**Tuning the mean nearest-neighbour distance of CuAgS (P4/nmm) through the pressure**

To find the pressure at which CuAgS (P4/nmm) attains a mean nearest-neighbour distance of 2.4418 Å, within 0.0030 Å, we performed a series of PBEsol calculations with VASP. Since runs are possible only at 0, 4, 8 and 12 GPa, the answer is restricted to these values.

An initial calculation at 0 GPa yields 2.4653 Å. It is known that pressure usually brings the atoms closer together. As the current result was too high, this pointed to 4 GPa as the next setting, and the run there gave 2.4415 Å. The result is thus within the tolerance, and the search concluded after two runs in total. Interpolation between the existing runs indicates that exactly 2.4418 Å corresponds to a setting of about 3.95 GPa.